Finding the strain along [010] under uniaxial stress that gives HfNbGe2O8 (C222) the wanted transverse strain

We're searching for the strain along [010] under uniaxial stress that gives HfNbGe2O8 (C222) a transverse strain of 0.7 %, plus or minus 0.1 %, by running PET-OMat-S in UPET 0.3.1 at several settings. The set of possible runs is limited to -2.4, -1.2, +1.2 and +2.4 %.

So first we try +2.4 %. That gives -0.6 %. The value so far is too low. We know that a crystal that is stretched in one direction usually shrinks across it, so the next setting should lie on the side that corrects this. That points to -1.2 %, which gives 0.3 %. If we draw a straight line through the last two runs, it reaches the target at about -2.8 %. The nearest setting we can use is -2.4 %, and that gives 0.7 %. That is within the tolerance, so the search ends here, after three runs.